We search among 11 crystals that contain indium for one with a minimum direct gap of 1.342 eV. A difference of 0.040 eV is allowed. Each candidate is calculated in turn with LDA in Elk. We did not relax the structures again. They had been relaxed with PBE before. The table gives the known mean atomic mass of each candidate.

| candidate | structure | mean atomic mass (u) |
|---|---|---|
| In2O3 | R-3c | 55.5 |
| AlGa2InP4 | Pm | 50.6 |
| InP | wurtzite | 72.9 |
| ScInN2 | P3m1 | 46.9 |
| GaInP2 | P-4m2 | 61.6 |
| AlGaInP3 | Cm | 50.7 |
| ScInN2 | R-3m | 46.9 |
| Y2ScInN4 | Pmmm | 49.2 |
| YIn2N3 | Immm | 60.1 |
| Sc3InN4 | C2/m | 38.2 |
| AlInAs2 | P-4m2 | 72.9 |

Earlier results for crystals that contain indium show a pattern. Those with a higher mean atomic mass mostly have a smaller minimum direct gap. We use this to choose the next candidate.

1. The first candidate is GaInP2. Its minimum direct gap comes out as 0.543 eV.
2. The value is below the target. Next comes ScInN2 (P3m1), whose mean atomic mass is lower at 46.9 u. The result is 1.343 eV.

This is the crystal we want. It took two runs to find it.